Screening crystals with the antifluorite structure for a crystal with a given Grüneisen parameter

This section identifies a crystal among 9 crystals with the antifluorite structure whose Grüneisen parameter equals 2.02 within 0.03. Each candidate is calculated in turn with PBEsol in Quantum ESPRESSO. The table below gives the formation energy of every candidate from earlier calculations.

```
candidate  formation energy (eV/atom)
In2Pd                           −0.42
Rb2Te                           −0.99
Al2Au                           −0.45
Ga2Pt                           −0.58
Ir2P                            −0.44
Na2S                            −1.07
Rh2P                            −0.82
Ru2P                            −0.34
Ga2Pd                           −0.45
```

In earlier results for crystals with the antifluorite structure, crystals with a higher formation energy mostly show a larger Grüneisen parameter. The search relies on this trend.

Our first calculation, for Ir2P, gives 2.45. This is too high, so we turn to a crystal with a lower formation energy: Rh2P, with a formation energy of −0.82 eV/atom, gives 2.02. The value matches the target of 2.02 within the tolerance, so this crystal ends the search after two runs.